## Strain along [1-100] under uniaxial stress and the band gap of ZnSnO3 (R3c)

At which strain along [1-100] under uniaxial stress does the band gap of ZnSnO3 (R3c) reach 1.384 eV, within 0.009 eV? LDA calculations in VASP 6.6.1 answer this. Calculations are available only at 0, +1.5, +3 and +4.5 %.

Starting at +1.5 %, the run gives 1.322 eV.

Too low so far. A second run at 0 % fixes the direction and gives 1.379 eV.

The result meets the target of 1.384 eV within the tolerance. The search is complete.